The question is at which biaxial strain in the (10-10) plane the density of states near the Fermi level of Ru (hcp) comes to 0.765 states/eV per atom, within 0.006 states/eV per atom. It was answered by calculations with PBEsol using FLEUR MaX-R8.1. The geometries were taken from an earlier relaxation with PBE. Results can be obtained at -3, -1.5, 0, +1.5 and +3 %, and at no other settings.

A first run was made at 0 % and gave 0.804 states/eV per atom.

The result exceeds the target. Since one run cannot indicate the direction, a further run was made at +1.5 %, which yielded 0.839 states/eV per atom.

A linear estimate from the last two runs places the target near -1.7 %. The run was made at -1.5 %, the closest setting available, and gave 0.778 states/eV per atom.

The last step went in the right direction but not far enough, so the next run was made further on, at -3 %. It gave 0.762 states/eV per atom.

This lies within the tolerance, and the search was ended after four runs.

All runs are summarized below in chronological order.

| strain (%) | DOS within 0.2 eV of the Fermi level (states/eV per atom) |
|---|---|
| 0 | 0.804 |
| 1.5 | 0.839 |
| -1.5 | 0.778 |
| -3 | 0.762 |